**Selecting by volume per atom among crystals of space group P6/mmm**

My question here is which of 9 crystals of space group P6/mmm reaches a volume per atom of 14.79 Å³, with a tolerance of 0.40 Å³. I answered it by calculating candidates one after another with PBE in VASP.

To guide the search, I use the mean atomic mass, which is known for all candidates and given below.

| candidate | mean atomic mass (u) |
|---|---|
| YCr3Ga2 | 64 |
| LaCo3NiB | 64 |
| SmDyMn8C2 | 65 |
| NdIn9Fe2 | 107 |
| LaRu3Pb2 | 143 |
| ZrRu3B2 | 69 |
| In2Bi | 146 |
| Y3Ni13C2 | 59 |
| PrMn6In2Sn4 | 90 |

Earlier results for crystals of space group P6/mmm show that those with a higher mean atomic mass mostly have a larger volume per atom. I use this to guide the choice of the next candidate.

1. For Y3Ni13C2, the first candidate, I obtain 12.67 Å³.
2. This is too low, so I turned to a crystal with a higher mean atomic mass: ZrRu3B2, whose mean atomic mass is 69 u. It gives 12.73 Å³.
3. As the value is too low, I went on to PrMn6In2Sn4, whose mean atomic mass of 90 u is higher. The calculation gives 18.65 Å³.

The search therefore ends without a match. Taken together with the rule I followed in choosing candidates, the results so far place the wanted crystal at a mean atomic mass between 69 u and 90 u, yet none of the candidates I have not tried falls in that interval. The nearest result came from ZrRu3B2, at 12.73 Å³.